### Tuning the biaxial strain in the (001) plane to reach a chosen minimum direct gap for La2ScAlO6 (I4/m)

For La2ScAlO6 (I4/m), the question was which biaxial strain in the (001) plane would bring the minimum direct gap to 3.565 eV, within 0.020 eV. Runs with PBEsol in VASP 6.6.1 were made to settle it. Only 0, +1, +2 and +3 % were open to calculation, so the answer had to be chosen from among these values.

We began at 0 % and obtained 3.454 eV. With the first run at the end of the available range and its result too low, every remaining candidate lay on one side. We took +2 % next and obtained 3.663 eV. The linear estimate from the last two runs was about +1.1 %. The closest setting available was +1 %, and it gave 3.561 eV. The value was within the tolerance of the target, which ended the search.